Which of these 11 films that contain arsenic has an ionisation energy of 5.90 eV, within 0.04 eV? We calculate the ionisation energy one candidate at a time with HSE06@PBE in GPAW 26.7.0. The atoms sit where a prior LDA relaxation put them.

The table shows the band gap of every candidate, taken from earlier calculations.

```
candidate             crystal structure                     film  band gap (eV)
Al3As2P(100)                      I-4m2                    9.9 Å          1.458
Al2Ga2In2As5P(11-20)                  –    8 Å, P at the surface          1.737
Al4As3P(10-10)                        –   14 Å, P at the surface          2.261
Al3AsP2(100)                       Imm2                    3.9 Å          2.998
GaBSbAs(11-20)                      R3m                    7.6 Å          1.145
Al4As3N(10-10)                        –   14 Å, N at the surface          1.705
Al2AsP(11-20)                      P3m1                    7.8 Å          2.486
In3AsP2(110)                          –  12 Å, As at the surface          1.645
NaYAsBr(11-20)                      R3m                    4.1 Å          2.217
Al2Ga2In2As5N(11-20)                  –    8 Å, N at the surface          1.551
GaAs(10-10)                    wurtzite                    6.9 Å          1.762
```

We can use what is known for films that contain arsenic. In earlier results, those with a larger band gap mostly had a higher ionisation energy, so that is how we pick.

Starting with NaYAsBr(11-20), we get 4.66 eV.

Too low, which points to a larger band gap. Al3AsP2(100), at 2.998 eV, gives 6.39 eV.

Since that is too high, we choose Al2AsP(11-20), with a smaller band gap of 2.486 eV, and obtain 6.09 eV.

Fit a straight line to the last two results and the target falls at a band gap of roughly 2.162 eV. We take Al4As3P(10-10), with 2.261 eV, and get 5.88 eV.

This is the crystal we were after, found after four runs.